PET-MAD-S 1.6 calculations in UPET 0.3.1 are used to find at which biaxial strain in the (010) plane the volume per atom of ZrHfN2 (Pmma) equals 11.14 Å³, within 0.03 Å³. Calculations can be carried out only at the following settings: -3.6, -2.4, -1.2 and 0 %.

A first run at 0 % yields 11.78 Å³.

So far the result is too high, and stretching a crystal usually gives it more volume. This points to -2.4 % as the next setting, which yields 11.34 Å³.

From a linear estimate through the last two runs, the target lies near -3.5 %. The run at -3.6 %, the closest available, gives 11.13 Å³.

The search is complete, since this value is within the tolerance.